### Setting the transverse strain of GaN (wurtzite) through the strain along [1-100] under uniaxial stress

Goal: the strain along [1-100] under uniaxial stress at which GaN (wurtzite) has a transverse strain of 0.37 %, within 0.07 %. Calculations with Tersoff in LAMMPS 22 Jul 2025. Settings other than -2.4, -1.2, +1.2 and +2.4 % cannot be run.

First run at −2.4 %: 0.72 %.

The value is too high. Since a crystal that is stretched in one direction usually shrinks across it, the next setting is +1.2 %, which gives −0.35 %.

The last two points, joined by a straight line, give about −1.2 %. Closest available is −1.2 %, giving 0.35 %.

This lies within tolerance. No further runs are needed.